## Screening of films with (0001) faces for a target surface energy

Among 9 films with (0001) faces, the aim was to find one with a surface energy of 0.752 J/m², within 0.100 J/m². Each candidate was calculated separately with WC in SIESTA 5.4.2. From earlier calculations, the mean nearest-neighbour distance of every candidate was already known. These values are listed below.

```json
[
  {"candidate": "Si3N4(0001)", "crystal structure": "P6_3/m", "film": "7.3 Å", "mean nearest-neighbour distance (Å)": 1.69},
  {"candidate": "Rh2O3(0001)", "crystal structure": "R-3c", "film": "7.0 Å", "mean nearest-neighbour distance (Å)": 1.97},
  {"candidate": "Li3Ag(0001)", "crystal structure": "P6_3/mmc", "film": "4.6 Å", "mean nearest-neighbour distance (Å)": 2.65},
  {"candidate": "CoNi2(0001)", "crystal structure": "P-3m1", "film": "12.0 Å", "mean nearest-neighbour distance (Å)": 2.42},
  {"candidate": "Ga2Se3(0001)", "crystal structure": "R-3c", "film": "8.8 Å", "mean nearest-neighbour distance (Å)": 2.58},
  {"candidate": "Pb(0001)", "crystal structure": "hcp", "film": "14.6 Å", "mean nearest-neighbour distance (Å)": 3.43},
  {"candidate": "Fe3Ni2(0001)", "crystal structure": "R-3m", "film": "8.1 Å", "mean nearest-neighbour distance (Å)": 2.32},
  {"candidate": "Ti2O3(0001)", "crystal structure": "R-3c", "film": "6.9 Å", "mean nearest-neighbour distance (Å)": 1.91},
  {"candidate": "GeO2(0001)", "crystal structure": "P3_121", "film": "7.5 Å", "mean nearest-neighbour distance (Å)": 1.78}
]
```

For films with (0001) faces, earlier results had shown that a larger mean nearest-neighbour distance mostly went with a lower surface energy. The next candidate was chosen with this in mind.

First, CoNi2(0001) was calculated, giving a surface energy of 2.461 J/m². Because the result was too high, the search turned to a larger mean nearest-neighbour distance. Pb(0001), with a mean nearest-neighbour distance of 3.43 Å, gave 0.456 J/m². Since the result was below the target, I moved to a smaller mean nearest-neighbour distance and took Li3Ag(0001) (2.65 Å). This gave 0.790 J/m². This was the crystal that was being looked for, so the search ended.